## Exercise: choosing among films that contain mercury by ionisation energy

Find, among 11 films that contain mercury, one with an ionisation energy of 4.4 eV within 0.1 eV. Each candidate is calculated in turn with PBE in PySCF. A separate method, PBEsol, was used to relax the structures first. From earlier calculations, the candidates have the following values of band gap.

| candidate | crystal structure | film | band gap (eV) |
|---|---|---|---|
| HgTe(110) | zinc blende | 11.5 Å | 0.502 |
| HgCdSe2(11-20) | P3m1 | 4.3 Å | 1.960 |
| CdHgS2(11-20) | R3m | 6.2 Å | 1.350 |
| CdHg2Te3(010) | – | 14 Å, Te at the surface | 0.813 |
| CdHgTeS(11-20) | – | 8 Å, Te at the surface | 1.589 |
| ZnCdHgSe3(11-20) | P3m1 | 4.2 Å | 1.807 |
| CdHg2Te2Se(010) | – | 14 Å, Se at the surface | 0.533 |
| K2HgAs(10-10) | P6_3/mmc | 9.0 Å | 0.185 |
| CdHg2Te2S(010) | – | 14 Å, S at the surface | 0.282 |
| CdHgSeS(11-20) | – | 8 Å, Se at the surface | 1.452 |
| HgSe(11-20) | wurtzite | 8.7 Å | 0.788 |

For films that contain mercury, earlier results show that those with a larger band gap mostly have a higher ionisation energy, so the choice follows band gap.

1. We start with CdHgS2(11-20): 5.7 eV.
2. This is too high, so a crystal with a smaller band gap comes next: CdHg2Te2Se(010), with a band gap of 0.533 eV. It gives 5.1 eV.
3. Since the value is too high, K2HgAs(10-10) follows, its band gap being smaller at 0.185 eV. It yields 2.3 eV.
4. By a straight line through the last two points, the target needs a band gap near 0.446 eV. HgTe(110), with 0.502 eV, is closest among the rest and yields 4.5 eV.

This is the one looked for. It agrees with 4.4 eV within the tolerance.